## Finding the pressure that gives ZnS (zinc blende) a chosen band gap

The aim is to find the pressure at which ZnS (zinc blende) has a band gap of 3.866 eV, within 0.020 eV. Each run is an HSE06@PBE calculation in GPAW. Before these calculations, the structures had been relaxed with PBEsol. Runs can only be done at 0, 2.5, 5, 7.5 and 10 GPa.

At 0 GPa, the first value is 3.395 eV. The result of the first run, taken at an end of the available settings, is too low. This leaves the settings on one side only. With 2.5 GPa, the calculation gives 3.549 eV. Drawing a straight line through the last two results puts the target near 7.6 GPa. The next run is at 7.5 GPa, the nearest setting available, and gives 3.814 eV. The direction was right, but the step was too short. Going further to 10 GPa gives 3.930 eV. The search ends without a match. Between 7.5 GPa and 10 GPa, two adjacent settings, the result passes 3.866 eV, yet neither lands within the tolerance. 7.5 GPa comes closest, giving 3.814 eV. Interpolating linearly between them gives a setting of about 8.6 GPa.

Below is a summary of all the runs, kept in the order in which they were done.

\begin{tabular}{lr}
\hline
pressure (GPa) & band gap (eV) \\
\hline
0 & 3.395 \\
2.5 & 3.549 \\
7.5 & 3.814 \\
10 & 3.930 \\
\hline
\end{tabular}